**On the biaxial strain in the (0001) plane required for a given volume per atom of Cd6Te5Se (P31m)**

I searched for the biaxial strain in the (0001) plane that gives Cd6Te5Se (P31m) a volume per atom of 36.34 Å³, accepting a deviation of 0.05 Å³. All runs used SevenNet-l3i5 with SevenNet. Please keep in mind that only 0, +0.8, +1.6 and +2.4 % can be computed. Intermediate settings are not accessible.

At 0 %, the calculation gives 35.37 Å³.

Because stretching a crystal usually gives it more volume, and the current value is too low, the appropriate next step is +1.6 %. The run there gives 36.03 Å³.

Drawing a straight line through the two most recent points puts the target near +2.35 %, so the next run is at +2.4 %, the closest setting available, and it yields 36.36 Å³.

This lies within the tolerance, so the search ends here.

The table that follows lists each of the runs described above, in the order in which they were carried out.

```
strain (%)  volume per atom (Å³)
0                          35.37
1.6                        36.03
2.4                        36.36
```